Target: a mean nearest-neighbour distance of 2.7253 Å for CuAg2Sn (Pmm2), within 0.0050 Å, set by pressure. Runs use PET-MAD-S 1.6 in UPET 0.3.1. Runs can be performed at 0, 5, 10, 15 and 20 GPa and at no other setting.

At 0 GPa, the first result is 2.8375 Å. The value so far is too high. Since pressure usually brings the atoms closer together, the next setting is 10 GPa, which gives 2.7637 Å. A straight line through the last two runs reaches the target at about 15.2 GPa. The nearest available setting, 15 GPa, gives 2.7350 Å. Right direction, too short a step. The next run, further on at 20 GPa, gives 2.7113 Å. No setting meets the tolerance. The target 2.7253 Å lies between the results for 15 GPa and 20 GPa, but neither is close enough. The nearest is 15 GPa, with 2.7350 Å. Linear interpolation reaches the target at about 17.0 GPa.